Adjusting pressure to reach a target density for ZrAg2WS4 (P3m1)

At which pressure does the density of ZrAg2WS4 (P3m1) come to 7.120 g/cm³ within 0.006 g/cm³? This was determined from a series of PBE+D3(BJ) calculations performed with VASP 6.6.1. Runs are available at 0, 0.5, 1 and 1.5 GPa and at no other settings.

At 0 GPa, the calculated value is 7.074 g/cm³. Given that pressure raises the density, and that the value found so far is too low, the search continues at 0.5 GPa. The result there is 7.117 g/cm³. This meets the target of 7.120 g/cm³: at 0.5 GPa, the value is 7.117 g/cm³. In total, two runs were required.